We search for the biaxial strain in the (0001) plane that brings the volume per atom of TlSbPBr (R3m) to 27.30 Å³ ± 0.02 Å³. All runs use PBEsol in VASP 6.6.1. Only the settings -0.8, 0, +0.8 and +1.6 % can be used.

At +0.8 %, the first run gives 27.59 Å³. The value so far is too high. Since stretching a crystal usually gives it more volume, the next setting is 0 %. It gives 27.45 Å³. From a straight line through the last two points, the target lies at about -0.86 %. The run at -0.8 % gives 27.30 Å³. This is within the tolerance, so the search ends.